### Search for a target shear modulus among crystals of space group R-3c

Calculations with r2SCAN in the unnamed code, made for one candidate at a time, are used to identify which of 11 crystals of space group R-3c has a shear modulus of 79.5 GPa, within 5.0 GPa.

Earlier calculations give the volume per atom of each candidate, as listed below.

```
candidate	volume per atom (Å³)
Ni2CuSn3	17.441
AlBO3	7.913
AlInO3	9.915
Ga2S3	18.183
GaBO3	8.567
Ga2O3	9.641
In2S3	22.304
In2O3	12.751
CdCO3	11.495
Y2O3	14.555
Al2O3	8.496
```

Among crystals of space group R-3c, a larger volume per atom has mostly gone with a lower shear modulus in earlier results. The choice of candidate follows this. The first candidate is Ga2O3, with a calculated shear modulus of 103.8 GPa. The value is above the target. Moving to a larger volume per atom, the search turns to CdCO3 (11.495 Å³), which gives 36.1 GPa. A linear estimate puts the target at a volume per atom of about 10.306 Å³. Of the remaining crystals, AlInO3 is nearest, at 9.915 Å³, and it yields 79.5 GPa. With this value inside the tolerance, the search is complete after three runs.